For Au8SO3 (P-42m), we vary the biaxial strain in the (001) plane and calculate the density with PET-OMat-S in UPET 0.3.1 until it meets 11.760 g/cm³, within 0.005 g/cm³. The available runs cover -1.6, -0.8, 0, +0.8 and +1.6 % and no other settings.

Starting at 0 %, the calculation gives 11.711 g/cm³. The value so far is too low. Since stretching a crystal usually lowers its density, the search moves to -0.8 %, which gives 11.731 g/cm³. A linear estimate from the last two runs puts the target near -1.96 %. We run at -1.6 %, the closest available setting, and obtain 11.758 g/cm³. That is within the tolerance, which ends the search after three runs.